This section follows a search among 10 crystals that contain selenium for a Debye temperature of 291.3 K, within 5.0 K, in which the candidates are calculated one at a time with GFN1-xTB in tblite. As a starting point, the following table lists the volume per atom for each candidate, as known from earlier calculations.

| candidate | volume per atom (Å³) |
|---|---|
| Ti3SeS2 (P-6m2) | 16.472 |
| BeSe (zinc blende) | 17.012 |
| Nb2Mo2SeS5 (Pm) | 17.417 |
| ZrSe2 (P2_1/c) | 23.283 |
| Nb2Mo2Se3S3 (Pm) | 18.125 |
| ZrSe2 (Pa-3) | 23.375 |
| Nb2Mo2Se5S (Pm) | 18.774 |
| Zr3HfSe7S (C2) | 25.934 |
| ZrSe2 (Pca2_1) | 22.920 |
| Mo6SbSe8 (R-3) | 21.070 |

Earlier results for crystals that contain selenium show that those with a larger volume per atom mostly have a lower Debye temperature. This guides the choice among the candidates.

A first calculation, for Zr3HfSe7S, gives 221.7 K.

Being too low, this points towards a smaller volume per atom. The candidate ZrSe2 (Pa-3), with a volume per atom of 23.375 Å³, gives 288.9 K.

With this value inside the tolerance, the crystal in question has been found.